The volume per atom of KMgF3 (cubic perovskite) is to be brought to 13.542 Å³, within 0.020 Å³, by choosing the strain along [110] under uniaxial stress. The calculations use UPET 0.3.1 with PET-OMat-S. Calculations can be done at -1.5, 0, +1.5 and +3 % and at no other setting.

Starting at -1.5 %, the result is 13.209 Å³.

It is known that stretching a crystal usually gives it more volume. With the current value too low, the search continues at +1.5 %, which yields 13.421 Å³.

A linear estimate from the last two runs puts the target at about +3.2 %. The nearest available setting, +3 %, gives 13.533 Å³.

With this value the target of 13.542 Å³ is met, and no further run is needed.